At which biaxial strain in the plane normal to [001] does the shortest interatomic distance of InN (wurtzite) reach 2.150 Å, within 0.002 Å? Calculations with PBEsol in the unnamed code answer this. Values are available at -4.37, -2.49, -1.72, -1.12, 0 and +3.68 %. Other settings have no entries.

We start at 0 %. This gives 2.156 Å.

The current value is too high. The next setting is −2.49 %, because stretching a crystal usually moves its atoms apart. The result is 2.132 Å.

Drawing a straight line through the last two results puts the target near −0.62 %. The closest setting we can use is −1.12 %. The result is 2.145 Å.

No available setting works. −1.12 % gives a result on one side of 2.150 Å and 0 % on the other. They are neighbours. Both miss the tolerance. The nearest result is 2.145 Å, from −1.12 %. Interpolating between the two gives about −0.61 %.